My aim was to find a crystal among 12 crystals of space group Pmmm with a Young's modulus of 54.7 GPa, allowing a deviation of 10.0 GPa. Each candidate was calculated separately with SevenNet-0 in SevenNet. For each candidate, the volume per atom is known from earlier calculations, as shown in the following table.

| candidate | volume per atom (Å³) |
|---|---|
| NiCu7Ag2Pt2 | 13.3 |
| HfSiGe2O8 | 10.1 |
| Na3InO2 | 17.8 |
| Hf2GeSnO8 | 12.0 |
| Hf2TaNbB8 | 9.6 |
| BaSrCoNiO5 | 13.5 |
| Co2NiPt | 12.1 |
| MnCoNiPt | 12.5 |
| Si2GeSnO8 | 9.6 |
| GeSnO4 | 11.2 |
| LiLaGeP2 | 19.9 |
| HfTa3O8 | 12.2 |

Earlier results for crystals of space group Pmmm show that those with a larger volume per atom mostly have a lower Young's modulus. I used this to guide my choice.

1. I began the search with Hf2GeSnO8 and obtained 232.3 GPa.
2. This was too high, so I chose a crystal with a larger volume per atom next: Na3InO2, whose volume per atom is 17.8 Å³. It gave 48.1 GPa.

This crystal is the one I was looking for, so the search ended there.